### Finding the strain along [010] under uniaxial stress at which Ba2ZrTiO6 (P4/mmm) reaches a target density

We look for the strain along [010] under uniaxial stress that brings the density of Ba2ZrTiO6 (P4/mmm) to 6.05 g/cm³ (tolerance 0.01 g/cm³), calculating with PET-MAD-S 1.6 in UPET. Calculations can be done at 0, +1, +2 and +3 % and at no other setting.

The first run, at 0 %, gives 6.15 g/cm³. So far the result is too high. We know that stretching a crystal usually lowers its density. That points to +1 %, which gives 6.11 g/cm³. The direction is right but the step was too short. Going further, to +3 %, gives 6.05 g/cm³. That is within the tolerance, so the search stops here.